## A target minimum direct gap among crystals that contain aluminium

Among 13 crystals that contain aluminium, we search for one whose minimum direct gap is 1.04 eV within 0.10 eV. The candidates are calculated one by one with revPBE, using FLEUR. Structural relaxation was done beforehand with PBE.

For every candidate we already know the mean atomic mass, as listed below.

| candidate | structure | mean atomic mass (u) |
|---|---|---|
| AlInAsP | Pmm2 | 62 |
| TaAlSn2O6 | P4/mmm | 54 |
| ScAlO3 | I4/mcm | 24 |
| MgZrAl2O6 | R32 | 27 |
| ScAl2InN4 | P2/m | 34 |
| NaAlO2 | R-3m | 20 |
| AlAgO2 | R-3m | 42 |
| Sc5Al3N8 | Pm | 26 |
| Al3In2N5 | R-3m | 38 |
| Al2GaN3 | Cm | 28 |
| GaAlP2 | Pmn2_1 | 40 |
| Al5GaSb6 | P3m1 | 78 |
| GaAlSb2 | Pmn2_1 | 85 |

In crystals that contain aluminium, as earlier results show, the minimum direct gap mostly decreases as the mean atomic mass becomes higher. This served as our guide in the search.

Our first candidate, GaAlSb2, gives a minimum direct gap of 0.53 eV. Too low, so we move to a lower mean atomic mass. The candidate Al5GaSb6 has 78 u and gives 0.64 eV. The next candidate is chosen with a straight line through the last two results, which meets the target at a mean atomic mass of about 53 u. This is closest to TaAlSn2O6 (54 u), which gives 1.31 eV. A straight-line estimate through the latest two results gives a mean atomic mass of about 64 u. Of the candidates not yet calculated, AlInAsP lies nearest, at 62 u, and yields 1.00 eV. This is within the tolerance of the target value, so this crystal is the one we wanted and no further candidates need to be checked.